### Which pressure brings ZnHgTeS (P3m1) to the wanted density

You wanted to know at which pressure ZnHgTeS (P3m1) has a density of 7.21 g/cm³, to within 0.03 g/cm³. I ran PBEsol in VASP at several settings to find out. For the setting itself, the options are limited to 0, 1.5, 3, 4.5 and 6 GPa.

The run at 0 GPa came first, with 6.67 g/cm³. With the current value too low, and given that pressure raises the density, the sensible next step was 1.5 GPa. It produced 6.86 g/cm³. Going by a straight line through the last two points, about 4.3 GPa should hit the target. The nearest setting, 4.5 GPa, gave 7.21 g/cm³. Since that falls inside the tolerance, no further runs were needed. In total it took three runs.